**A target density of states near the Fermi level among crystals that contain titanium**

The question here is which of 9 crystals that contain titanium has a density of states near the Fermi level of 0.484 states/eV per atom, within 0.020 states/eV per atom. The density of states near the Fermi level is calculated with PBEsol in CP2K, one candidate at a time.

The mean nearest-neighbour distance of each candidate is known from earlier calculations and is listed below.

| candidate | structure | mean nearest-neighbour distance (Å) |
|---|---|---|
| TiPbSe3 | P4mm | 2.534 |
| TiTaSi2 | Pmm2 | 2.589 |
| TiGe2 | Fddd | 2.626 |
| TiAl4 | I4/mmm | 2.803 |
| TiWO5 | Amm2 | 1.873 |
| HfTi3WC5 | R3m | 2.172 |
| LaTiSeO2 | P4/mmm | 2.275 |
| TiTaGe2 | Pmmm | 2.772 |
| TiWC2 | P-6m2 | 2.065 |

For crystals that contain titanium, earlier results suggest that a larger mean nearest-neighbour distance usually comes with a higher density of states near the Fermi level, and the search follows this.

The first candidate is LaTiSeO2, whose density of states near the Fermi level comes out at 0.337 states/eV per atom. Too low. Moving to a larger mean nearest-neighbour distance, the search takes TiPbSe3, at 2.534 Å, which returns 0.152 states/eV per atom. With TiPbSe3 the value moved the wrong way, despite its mean nearest-neighbour distance. Other factors matter too, and the search goes on. Since the value falls short of the target, TiAl4 was taken next because of its larger mean nearest-neighbour distance of 2.803 Å. The result is 0.485 states/eV per atom. The search therefore ends with this crystal.